We search 14 crystals of space group I-4 for a lattice parameter c of 11.51 Å, within 0.07 Å, calculating one candidate at a time with BEEF-vdW in VASP. For each candidate, the mean atomic mass is known in advance, as the following table shows.

| candidate | mean atomic mass (u) |
|---|---|
| ZnCuAgSnS4 | 60 |
| AlAgPbTe4 | 122 |
| Al2CuAgTe4 | 92 |
| HfTiGe2O8 | 42 |
| MgBeGe2As4 | 60 |
| InTlAg2S4 | 83 |
| MgCdSn2P4 | 62 |
| TiAlAgTe4 | 99 |
| AlAgSnTe4 | 109 |
| Hg2GeSnP4 | 90 |
| MgCdSi2P4 | 40 |
| ZnCu2GeTe4 | 97 |
| ZnBeGe2N4 | 34 |
| HfGe2SnO8 | 48 |

Within crystals of space group I-4, those with a higher mean atomic mass have in earlier results mostly shown a larger lattice parameter c, so the mean atomic mass serves as a guide when choosing among the candidates.

The search starts with Al2CuAgTe4, for which the result is 12.26 Å. That is too high, so the next candidate should have a lower mean atomic mass: MgCdSn2P4, with 62 u, which gives 11.68 Å. On a straight line through the last two points, the target corresponds to a mean atomic mass of about 53 u. We therefore take HfGe2SnO8, whose mean atomic mass of 48 u is the closest left, and obtain 10.83 Å. The value is too low. A higher mean atomic mass should help, so we take ZnCuAgSnS4, whose mean atomic mass is 60 u, and obtain 11.49 Å. ZnCuAgSnS4 meets the target of 11.51 Å with 11.49 Å, after four runs.